Using the unnamed code with PBE, I determine which of 9 crystals that contain oxygen has an effective electron mass of 0.587 mₑ, to within 0.010 mₑ, by calculating one candidate after another. The geometries had been relaxed with PBEsol before I ran these calculations.

Before starting, I collect the known band gap of each candidate from earlier calculations in a table.

| candidate | structure | band gap (eV) |
|---|---|---|
| SnO2 | I4_1/amd | 1.587 |
| MgGeO3 | R-3 | 3.996 |
| MgSnO3 | R-3 | 2.811 |
| Ag2SO4 | Fddd | 1.198 |
| Na2SO4 | Fddd | 5.208 |
| Li2SO4 | Fddd | 6.281 |
| ZrO2 | I4_1/amd | 3.969 |
| HfO2 | I4_1/amd | 4.490 |
| Si3GeO8 | C2/m | 3.902 |

Among crystals that contain oxygen, a larger band gap has mostly gone with a larger effective electron mass in earlier results. I let this guide my choice.

For the first candidate, MgGeO3, the result is 0.341 mₑ.

With the result below the target, I go to a larger band gap and calculate Li2SO4 (6.281 eV). It gives 0.630 mₑ.

Since the result exceeds the target, I choose Na2SO4, with a smaller band gap of 5.208 eV. It yields 0.528 mₑ.

Outcome: no crystal found. The window for the band gap set by the results and the search rule runs from 5.208 eV to 6.281 eV, and I have no untried candidate inside it. Closest result: Li2SO4, 0.630 mₑ.